Question: at which biaxial strain in the (001) plane does the volume per atom of CsSnI2Cl (Pmmm) reach 40.747 Å³, within 0.050 Å³? Calculations with PBEsol in GPAW answer it. Runs are possible only at -0.5, 0, +0.5 and +1 %.

The first try uses 0 % and yields 40.634 Å³. The value so far is too low. Since stretching a crystal usually gives it more volume, the next run uses +0.5 %. It gives 40.890 Å³. 0 % and +0.5 % sit next to each other in the list of settings. Their results enclose 40.747 Å³, but each misses it by more than the tolerance. The search stops here with 0 % as the closest, at 40.634 Å³. A straight line between the two points crosses the target near +0.22 %.